SevenNet-0 calculations in SevenNet, done one candidate at a time, are used to find which of 11 crystals that contain vanadium has an elastic constant C12 within 7.0 GPa of 315.2 GPa. The following table collects the formation energy of the candidates, as obtained in earlier calculations.

```
candidate          formation energy (eV/atom)
VN (rock salt)                         -1.005
NbVCN (P3m1)                           -0.551
Ta2VN3 (P-62m)                         -0.841
VMoN2 (R-3m)                           -0.657
Nb2VCN2 (P-3m1)                        -0.797
V6SnPb (Pm-3)                           0.110
TaV2Co6Ni3 (R-3m)                      -0.210
ZrNbV2N4 (P4/mmm)                      -1.083
HfTaVC2 (R3m)                          -0.621
V2CoRuSi2 (R-3m)                       -0.241
Nb2V3Mo (R-3m)                         -0.088
```

The choice is guided by earlier results for crystals that contain vanadium, in which a higher formation energy mostly goes with a lower elastic constant C12.

First, Nb2V3Mo is calculated, with a result of 164.2 GPa.

The value is too low. Ta2VN3, whose formation energy is lower at -0.841 eV/atom, comes next and gives 312.4 GPa.

This crystal therefore meets the target of 315.2 GPa, and the search is complete.